For SiC (zinc blende) we are looking for the thickness of a hydrogen-capped film with (110) faces that gives an ionisation energy of 5.020 eV, with a tolerance of 0.003 eV. The calculations use LDA in CP2K. Before any of this, the structures had already been relaxed with PBE. The list of possible settings is short: 6.2, 10.8, 15.5 and 20.1 Å. Nothing outside that list can be run.

We begin at 6.2 Å, which gives 5.140 eV. Since the first run sat at one end of the range and its value was already too high, there is only one direction left to go. So we move to 10.8 Å, which gives 5.047 eV. That step went the right way but not far enough, so we go on to 20.1 Å. It gives 5.021 eV. This is close enough to 5.020 eV, and we can stop after three runs.